## Locating the biaxial strain in the (0001) plane at which LiBiO3 (R-3c) attains a given band gap

For LiBiO3 (R-3c), the biaxial strain in the (0001) plane is sought at which the band gap equals 0.777 eV to within 0.005 eV. The calculations employ PBEsol and were run in VASP. Calculations can be carried out only at the following settings: -3, -2, -1 and 0 %.

The initial run was made at 0 % and produced 0.681 eV. The starting setting was the most extreme one available. Its value fell short of the target. Settings on the far side do not exist, so the search moved the other way. With −2 %, the value is 0.748 eV. A straight line through the last two runs reaches the target at about −2.9 %. The nearest available setting is −3 %, which gave 0.778 eV. This lies within the tolerance of the target, and the search is concluded after three runs.

A summary of every run described above follows, listed in the order in which the runs were completed.

```
strain (%)	band gap (eV)
0	0.681
-2	0.748
-3	0.778
```